### Picking a crystal by its volume per atom from crystals of three elements

Here we have 11 crystals of three elements, and we look for one with a volume per atom of 10.9 Å³, within 0.6 Å³. The volume per atom is calculated for one candidate at a time with PBE+U in VASP 6.6.1. For every candidate, the mean atomic mass is known in advance:

```
candidate          mean atomic mass (u)
Co3PO7 (R3m)                      29.07
RbVF6 (P4_2/mcm)                  31.30
NiSO3 (Pnma)                      27.75
EuGa2Ni3 (P6/mmm)                 77.91
EuPt4C (Pnma)                    157.38
SnSiO4 (Pmn2_1)                   35.13
Rb2Cr4O9 (P4_2/m)                 34.86
Li4Mn2O5 (Fddd)                   19.78
Gd3Pd4As4 (Pmmm)                 108.83
Gd2Au2Sn (P4/mbm)                165.43
Eu3Hf2S7 (Cccm)                   86.44
```

For crystals of three elements, a higher mean atomic mass mostly goes with a larger volume per atom, as earlier results show. That helps us decide which candidate to try.

1. First we calculate Rb2Cr4O9 and get a volume per atom of 16.7 Å³.
2. We are above the target, which points to a lower mean atomic mass. The next candidate is Li4Mn2O5, with a mean atomic mass of 19.78 u, and it gives 10.1 Å³.
3. With a straight line through the last two results, the target should be at a mean atomic mass of about 21.61 u. Nearest to that among the rest is NiSO3, at 27.75 u, which gives 10.8 Å³.

We have found our crystal, so the search is finished.